In this exercise I search 10 crystals that contain fluorine for a minimum direct gap of 2.36 eV, within 0.20 eV, calculating one candidate at a time with PBE in FLEUR. I took crystal structures that had already been relaxed with PBEsol.

The mean atomic mass of each candidate is already known and listed below.

| candidate | structure | mean atomic mass (u) |
|---|---|---|
| Mg3CdF8 | C2/m | 28.1 |
| CsSnF3 | cubic perovskite | 61.7 |
| LuSeF | R-3m | 91.0 |
| NaMgF3 | Pnma | 20.9 |
| LaOF | R-3m | 58.0 |
| ScAgF4 | P4/mmm | 38.1 |
| LiCuBrF | P3m1 | 42.3 |
| NaMgF3 | cubic perovskite | 20.9 |
| CaCdF4 | R-3m | 38.1 |
| SrPbF4 | R-3m | 61.8 |

I choose the candidates using a trend from earlier results: among crystals that contain fluorine, the minimum direct gap is mostly smaller where the mean atomic mass is higher.

I start with NaMgF3 (Pnma). The calculation gives 7.03 eV.

The result is above the target. I therefore choose SrPbF4, with a higher mean atomic mass of 61.8 u, and get 5.01 eV.

This is too high, so I take a crystal with a higher mean atomic mass next: LuSeF, whose mean atomic mass is 91.0 u. It gives 2.54 eV.

With this result I have found the crystal I was looking for.